Which biaxial strain in the (0001) plane gives AlInAsP (P3m1) a maximum zone-centre phonon frequency without LO shift of 396 cm⁻¹, within 1 cm⁻¹? This is determined with PET-OMAD-S in UPET 0.3.1. No settings other than -2.4, -1.6, -0.8 and 0 % are available for runs.

At -2.4 % the result is 405 cm⁻¹. The result of the first run, made at an end of the range, is too high. Only settings on one side are left, and -1.6 % comes next, giving 396 cm⁻¹. The result is within the tolerance, and the search stops.